This part of the data set asks at which strain along [11-20] under uniaxial stress the density of MgZnO2 (P-3m1) reaches 5.44 g/cm³, within 0.01 g/cm³. The answer comes from calculations with rigid-ion Morse in LAMMPS 22 Jul 2025. Calculations exist at -2.4, -1.2, 0, +1.2 and +2.4 %. Settings in between were not run.

At +1.2 %, the first calculation gives 5.41 g/cm³. The current value is too low, and stretching a crystal usually lowers its density. The search therefore moves to 0 %, which gives 5.44 g/cm³. That lies close enough to the target of 5.44 g/cm³, so no further runs are needed.